Among 11 crystals of three elements, one was sought with a maximum zone-centre phonon frequency without LO shift of 144.11 cm⁻¹, within 20.00 cm⁻¹. The AM05 calculations, run in SIESTA, took one candidate at a time.

Earlier calculations had already given the volume per atom of each candidate, as listed below.

```
candidate                  volume per atom (Å³)
YTlAu2 (Heusler)                          20.95
ZnCdO2 (P3m1)                             14.02
VMoH (Cm)                                 10.27
LaFe2As2 (I4/mmm)                         16.79
LiGa2Pd (Heusler)                         14.19
InCu2Sb (P-6m2)                           18.62
NiCu2Ag (P4/mmm)                          12.29
SrHfO3 (cubic perovskite)                 13.88
CdCuS2 (P3m1)                             20.80
ZrGeO4 (Cmmm)                             11.32
Cd2NF (R-3m)                              14.44
```

Earlier results for crystals of three elements showed that those with a larger volume per atom mostly had a lower maximum zone-centre phonon frequency without LO shift, and this guided the choice.

The search began with VMoH, which gave 1574.66 cm⁻¹.

With the result too high, the next pick was YTlAu2, whose volume per atom was larger at 20.95 Å³. It gave 141.81 cm⁻¹.

With that result, the search had found its crystal after two runs.